**The pressure that gives SrHfCu2Sb4 (P4mm) a chosen lattice parameter c**

At what pressure does the lattice parameter c of SrHfCu2Sb4 (P4mm) come to 10.15 Å, within a tolerance of 0.02 Å? Calculations with PBE in Quantum ESPRESSO are used to find out. Calculations for this entry are available only at 0, 2, 4 and 6 GPa.

Starting at 2 GPa, the calculation gives 9.96 Å. So far the result is too low. It is known that pressure usually shortens the lattice parameters, so 0 GPa is the natural next step, and it gives 10.14 Å. With this the result falls inside the tolerance, so no further runs are needed.